# Finding the strain along [0001] under uniaxial stress that gives Ga2TeSe (P-3m1) a desired mean nearest-neighbour distance

The question addressed here is at which strain along [0001] under uniaxial stress the mean nearest-neighbour distance of Ga2TeSe (P-3m1) reaches 2.517 Å, within 0.001 Å, and it is answered by PBE+D3(BJ) calculations in GPAW 26.7.0. Calculations are available only at -3.6, -2.4, -1.2 and 0 %, so the answer can be given only in terms of these settings.

Starting at −3.6 %, the first run returns 2.507 Å. The present value is too low. Given that stretching a crystal usually moves its atoms apart, the appropriate step is towards −1.2 %, and the run at that setting returned 2.514 Å. A linear estimate from the two latest runs gives about −0.2 % for the target, and the nearest available setting, 0 %, produces 2.517 Å. The result is thus within the tolerance, which concludes the search after three runs.